### Which of the crystals of space group P3m1 has the wanted elastic constant C12

We search 8 crystals of space group P3m1 for an elastic constant C12 of 82.98 GPa, allowing 2.00 GPa. The candidates are calculated one after another with r2SCAN, using the unnamed code.

The table below lists the volume per atom of every candidate, taken from earlier calculations.

```
candidate  volume per atom (Å³)
Ga4SbAs2P                 23.57
Ag2RhIr                   15.46
HfWN                      13.58
Al3NiCu                   13.99
Ga2InAs2N                 20.55
TaMoN                     12.84
ZrWN                      13.95
TiWN                      12.09
```

Earlier results for crystals of space group P3m1 show that those with a larger volume per atom mostly have a lower elastic constant C12. This guides the choice.

1. First, TiWN is calculated. The result is 130.57 GPa.
2. This is too high, so the next candidate should have a larger volume per atom: Ga2InAs2N, with 20.55 Å³. It gives 82.06 GPa.

This is the crystal we were looking for, so the search ends here.